**Data for crystals that contain beryllium: locating a given refractive index**

This section records a search among 10 crystals that contain beryllium for one with a refractive index of 2.41, with a tolerance of 0.02. Candidates are calculated one after another with PBEsol using VASP. Values of the band gap for all candidates, obtained in earlier calculations, are collected in the table below.

```
candidate          band gap (eV)
MgZn2BeTe4 (P3m1)            1.6
RbNaBeF4 (P6_3)              6.3
Be2TeSe (I-42d)              2.0
Zn3BeSe4 (P3m1)              1.7
Zn3BeS4 (P3m1)               2.6
ZnBeSe2 (P3m1)               2.2
BeSiN2 (I-42d)               3.4
Zn3BeTe4 (P3m1)              1.6
BeS (wurtzite)               3.4
ZnBeSe2 (P-4m2)              2.4
```

Previous work on crystals that contain beryllium shows that a larger band gap usually goes with a lower refractive index. Within crystals that contain beryllium, this serves as a guide when choosing which candidate to calculate.

The first calculation, for BeSiN2, yields 2.15. That falls short, so the next candidate is Zn3BeS4, with a smaller band gap of 2.6 eV. The calculation gives 2.41. The search therefore ends here, after two runs, with this crystal as the answer.